# Search among crystals of space group C222 for a set lattice parameter a

Using LAMMPS 22 Jul 2025 with Stillinger-Weber, we calculate the lattice parameter a of 10 crystals of space group C222 one by one until one comes to 5.923 Å, within 0.020 Å.

The mean atomic masses of the candidates, known in advance, are:

| candidate | mean atomic mass (u) |
|---|---|
| Zn6Te4SeS | 84.48 |
| CdHg2Te3 | 149.40 |
| Zn3Te2S | 80.57 |
| Zn5Te2SeS2 | 72.52 |
| CdHg2S3 | 101.63 |
| ZnCdHgSe3 | 102.55 |
| Hg6Te4SeS | 152.08 |
| Hg5TeSe2S2 | 135.26 |
| CdHg2Se3 | 125.08 |
| ZnCd3HgTe4Se | 119.26 |

The choice is guided by earlier results for crystals of space group C222: where the mean atomic mass is higher, the lattice parameter a is mostly larger as well. The first candidate is CdHg2Se3, and its lattice parameter a comes out as 6.071 Å. Too high. The next choice is ZnCdHgSe3, whose mean atomic mass of 102.55 u is lower, and its result is 5.926 Å. With this, the crystal that was looked for is found.